The question was at which pressure the mean nearest-neighbour distance of Sr2TiSnO6 (I4/m) would reach 2.1071 Å, within 0.0020 Å, and we answered it with SevenNet-0 calculations in SevenNet. Only the settings 0, 2, 4, 6 and 8 GPa are admissible for the calculations.

At 0 GPa, the starting point, the calculation gave 2.1175 Å. Since pressure usually brings the atoms closer together, and our value was too high, we went to 2 GPa next. It came out at 2.1083 Å. That was within the tolerance, so we stopped there.